**Target band gap of Sc4Ti3O12 (R-3): determination of the required share of Ti replaced by Zr**

Sought is the share of Ti replaced by Zr at which Sc4Ti3O12 (R-3) has a band gap of 3.053 eV, within 0.030 eV. Calculations with PBE in VASP are used. Runs are restricted to 0, 33.3, 66.7 and 100 %, and no other settings can be used.

A first run is made at 100 %, giving 3.872 eV. A result above the target was obtained at the very first setting, which lay at one end of the range. Only one direction was therefore left open, and 33.3 % was run next, giving 2.975 eV. Between 33.3 % and 100 % the target is crossed. At 66.7 %, which lies in between, 3.040 eV is obtained. With this, 3.053 eV is matched within the tolerance after three runs, and the search is closed.